### The volume per atom that gives NaF (CsCl type) a chosen band gap

The question here is at which volume per atom the band gap of NaF (CsCl type) reaches 12.67 eV, within 0.40 eV. It is answered with PBE calculations in the unnamed code. Calculations for this entry are available only at 5.93, 10.9, 11.756, 12.109, 12.461, 12.541 and 13.218 Å³.

At 13.218 Å³, the starting point, the calculation yields 5.03 eV.

The opening run sat at the end of the available range and fell short of the target. Only one direction is left to try, so 12.109 Å³ follows, with a result of 5.49 eV.

That moved toward the target without reaching it. Going further, to 11.756 Å³, gives 5.66 eV.

Still short of the target after a step in the right direction, the next run goes on to 10.9 Å³ and gives 6.13 eV.

Since the target has not yet been reached, the search continues in the same direction to 5.93 Å³, where the result is 12.63 eV.

With this the result falls inside the tolerance, so no further runs are needed.